Selecting from crystals that contain molybdenum by density

Task: among 10 crystals that contain molybdenum, identify one whose density is 12.9 g/cm³ to within 0.3 g/cm³. The density is obtained with PET-OMat-S calculations in UPET, one crystal at a time. The table gives the known mean atomic mass of each candidate.

```
candidate  structure  mean atomic mass (u)
TaWMo2P4        Pmm2                    85
MgFeCuMo        P4mm                    60
Ta5MoC3N3       P3m1                    90
Al9CdCoMo      P-6m2                    43
NdMo6Se8         R-3                    90
MoTe3O12         R-3                    42
Ti5MoN6         C2/m                    35
Pt2Mo           Immm                   162
TaWMo2N2        P4mm                    97
Ga6Mo          Fm-3m                    73
```

Among crystals that contain molybdenum, a higher mean atomic mass has mostly gone with a higher density in earlier results, and we use this to choose.

The calculation for Ti5MoN6, taken first, gives 6.0 g/cm³. Since the value falls short of the target, we choose a higher mean atomic mass: TaWMo2N2 (97 u), which gives 13.1 g/cm³. That is close enough to the target, so this crystal is the answer.